Selecting a crystal by ionisation energy from films with (100) faces

An ionisation energy of 4.926 eV, within 0.100 eV, is the target for a search among 13 films with (100) faces. The calculations use PBE in VASP 6.6.1, one candidate after another. The following table lists the mean nearest-neighbour distance for every candidate, taken from earlier calculations.

\begin{tabular}{lrrr}
\hline
candidate & crystal structure & film & mean nearest-neighbour distance (Å) \\
\hline
In3Sb2P(100) & I-4m2 & 4.5 Å & 2.6821 \\
HfO2(100) & P4\_2/mnm & 9.7 Å & 2.0082 \\
HfSnO4(100) & Cmmm & 6.8 Å & 2.0163 \\
LuInO3(100) & C2/m & 17.5 Å & 2.1489 \\
BaLaGaO4(100) & I4mm & 7.9 Å & 2.1445 \\
MgTiO3(100) & C2/m & 6.3 Å & 1.8764 \\
ZrSiO4(100) & I-4m2 & 7.5 Å & 1.8102 \\
Sc2GeTe2Se2(100) & Imm2 & 8.4 Å & 2.6838 \\
KMgSb(100) & P4/nmm & 4.8 Å & 3.0074 \\
GaIn2As2P(100) & Imm2 & 6.3 Å & 2.4907 \\
Pb5Te4Se(100) & C2/m & 19.8 Å & 3.0915 \\
ZrO2(100) & P4\_2/mnm & 4.9 Å & 1.9770 \\
NaLaTi2O6(100) & I-42m & 8.2 Å & 1.9975 \\
\hline
\end{tabular}

Among films with (100) faces, a larger mean nearest-neighbour distance has mostly gone with a lower ionisation energy in earlier results, and the search uses this as a guide.

For the first candidate, Pb5Te4Se(100), the ionisation energy comes out as 4.813 eV. To raise the result, a crystal with a smaller mean nearest-neighbour distance is taken: KMgSb(100) (3.0074 Å). Its result is 3.110 eV. Against the rule of thumb, KMgSb(100) moved the result away from the target. The mean nearest-neighbour distance alone does not decide the outcome. Since the value lies below the target, GaIn2As2P(100) is chosen next for its smaller mean nearest-neighbour distance of 2.4907 Å. It yields 4.992 eV. This is the crystal that was looked for, and the search stops here.